Which of 11 crystals that contain antimony has an elastic constant C33 of 90 GPa, within 4 GPa? The elastic constant C33 is calculated for one candidate at a time with MACE-MPA-0 in MACE. Previous calculations supply the mean nearest-neighbour distance for all candidates. They are listed below.

<table>
<tr><th>candidate</th><th>mean nearest-neighbour distance (Å)</th></tr>
<tr><td>AlGa2Sb2As (P3m1)</td><td>2.58</td></tr>
<tr><td>TiSbO3 (R3m)</td><td>2.02</td></tr>
<tr><td>Pt4SbAs7 (R3)</td><td>2.49</td></tr>
<tr><td>AlIn2SbAs2 (I-4m2)</td><td>2.63</td></tr>
<tr><td>Al2In3Sb4P (R3m)</td><td>2.66</td></tr>
<tr><td>Ga3SbAs4 (P3m1)</td><td>2.53</td></tr>
<tr><td>GeBiSbTe4 (R3m)</td><td>3.01</td></tr>
<tr><td>Ni4Bi3Sb (P-6m2)</td><td>2.65</td></tr>
<tr><td>AlIn2Sb2N (P3m1)</td><td>2.40</td></tr>
<tr><td>Ba2AlSbO6 (P4/mmm)</td><td>2.16</td></tr>
<tr><td>Ga3In2Sb5 (R3m)</td><td>2.73</td></tr>
</table>

Among crystals that contain antimony, a larger mean nearest-neighbour distance has in earlier results mostly gone together with a lower elastic constant C33. The search draws on this tendency.

The search starts with TiSbO3. The result is 131 GPa.

This is too high, so a crystal with a larger mean nearest-neighbour distance comes next. It is Ba2AlSbO6, with a mean nearest-neighbour distance of 2.16 Å, and it gives 171 GPa.

Against the rule of thumb, Ba2AlSbO6 lies further from the target than before. The mean nearest-neighbour distance is therefore not the only influence. The search goes on. The next candidate, Ni4Bi3Sb, has a larger mean nearest-neighbour distance of 2.65 Å, since the last result was too high. It gives 144 GPa.

The value lies above the target. A larger mean nearest-neighbour distance is called for, and GeBiSbTe4, at 3.01 Å, gives 53 GPa.

This is too low, so a crystal with a smaller mean nearest-neighbour distance comes next. It is Ga3In2Sb5, with a mean nearest-neighbour distance of 2.73 Å, and it gives 88 GPa.

With this result the target is met within the tolerance. This crystal is the answer, and the search took five runs.